We seek the uniaxial strain along z at which TlBiS2 (R-3m) has a pressure of 0.8 GPa, within 0.1 GPa. The answer comes from PBEsol calculations in the unnamed plane-wave code. Only the settings -2.4, -1.8, -1.2 and −0.6 % are available for runs.

A first run at −2.4 % gives 1.1 GPa. The current result is too high. Because stretching a crystal lowers the pressure in it, the search turned to −1.2 %, which gave 0.6 GPa.

The last two runs define a straight line. It meets the target near −1.68 %. The nearest setting we can use is −1.8 %, which gives 0.8 GPa. The value falls within the tolerance. The search took three runs in all.